A lattice parameter c of 7.00 Å, within 0.01 Å, was sought for Pt5SiSb (P4/mmm) by varying the share of Pt replaced by Ir. All runs were performed with LDA in VASP. Calculations can be performed only at the following settings: 0, 5, 10 and 20 %.

The search was begun at 10 %, where 7.06 Å was obtained. The result exceeds the target. Since one run cannot indicate the direction, a further run was made at 5 %, which yielded 7.10 Å.

A straight line through the last two runs reaches the target at about 17.5 %. The nearest available setting, 20 %, gave 7.01 Å. This result is within the tolerance, so the search was concluded.